Finding the biaxial strain in the (10-10) plane that gives Mo4Te6SeS (P3m1) the wanted volume per atom

The aim here is to find the biaxial strain in the (10-10) plane at which Mo4Te6SeS (P3m1) has a volume per atom of 24.5 Å³, within 0.1 Å³. The calculations use rev-vdW-DF2 in VASP 6.6.1. We only have calculations at 0, +1, +2 and +3 %, so those are the settings to choose from.

A first calculation at +3 % comes out at 24.9 Å³. The value so far is too high. Since stretching a crystal usually gives it more volume, the next setting to try is +1 %, which gives 24.1 Å³. A straight line through the last two runs reaches the target at about +2.0 %. The nearest available setting is +2 %, which gives 24.5 Å³. That result is within the tolerance, which ends the search.